Matching of a target minimum direct gap within a set of crystals that contain niobium

The task is to identify which of 15 crystals that contain niobium has a minimum direct gap of 4.29 eV within 0.10 eV. Candidates are calculated one after another with r2SCAN, using the unnamed plane-wave code. The candidates are listed below together with their formation energy, taken from earlier calculations.

```
candidate,structure,formation energy (eV/atom)
TaNbGa2O8,P2,-2.627
NbCuN2,R-3m,-0.582
Nb2Se5,Pbam,-0.560
Nb2Pd3Se8,Pbam,-0.729
RbKNb2O6,R3m,-2.737
Nb2O5,Pmmn,-2.881
ScNbPb2O6,Amm2,-2.521
Li2NbVO6,P4/m,-2.482
TaNbBi2O8,P2,-2.341
TaNbO5,I4mm,-2.816
NbInPb2O6,Amm2,-1.997
Li2Nb2PbO7,I4/mmm,-2.526
LaNbS4,I4_1/a,-1.600
Na3NbSe4,I-43m,-1.152
Ca2Nb2O7,C2/m,-3.172
```

Earlier results for crystals that contain niobium show that those with a higher formation energy mostly have a smaller minimum direct gap. This was used to guide the choice of candidates. The calculation for Na3NbSe4, chosen as the first candidate, gives 1.58 eV. With the result below the target, Nb2O5 is selected next for its lower formation energy of -2.881 eV/atom. This yields 3.42 eV. As the value falls short of the target, a candidate with a lower formation energy is chosen, namely Ca2Nb2O7 (-3.172 eV/atom), which yields 4.67 eV. A formation energy between -3.172 eV/atom and -2.881 eV/atom is indicated by the search rule together with the results obtained so far. Since no untried candidate has a formation energy within these bounds, no further calculations were carried out. The closest result, 4.67 eV, was obtained for Ca2Nb2O7.